The aim here is to find the biaxial strain in the (0001) plane for which LaLuY2O6 (P3m1) has a volume per atom of 14.13 Å³, within 0.01 Å³, using MACE-MPA-0 calculations in MACE. Runs are limited to -2.25, -1.5, -0.75 and 0 %, and no intermediate settings are available.

The initial calculation at 0 % yields 14.22 Å³.

So far the value is too high. It is known that stretching a crystal usually gives it more volume. The search therefore moves to -0.75 %, which gives 14.13 Å³.

The deviation from the target is now within the tolerance. In all, two runs were made.